**Finding a crystal with a set effective electron mass among crystals of two elements**

I have 9 crystals of two elements to choose from, and I want one with an effective electron mass of 0.361 mₑ within 0.020 mₑ. I compute the effective electron mass for one candidate at a time, with PBE in FLEUR.

The table below gives the minimum direct gap of each candidate, as known from earlier calculations.

| candidate | structure | minimum direct gap (eV) |
|---|---|---|
| LiCl | NiAs type | 6.231 |
| ZrO2 | P2_1/c | 3.719 |
| ZnO | wurtzite | 0.748 |
| SrF2 | Pnma | 6.988 |
| LiI | NiAs type | 4.253 |
| CaF2 | fluorite | 7.368 |
| BN | zinc blende | 8.784 |
| CuBr | zinc blende | 0.420 |
| LiBr | NiAs type | 4.900 |

Earlier results for crystals of two elements indicate that the effective electron mass tends to be larger when the minimum direct gap is larger, so I chose candidates with this in mind.

The first calculation, for LiCl, gives 0.482 mₑ. Above target, so the next candidate is LiBr, with a smaller minimum direct gap of 4.900 eV. It gives 0.357 mₑ. With this result, I have found the crystal I was looking for, after two runs.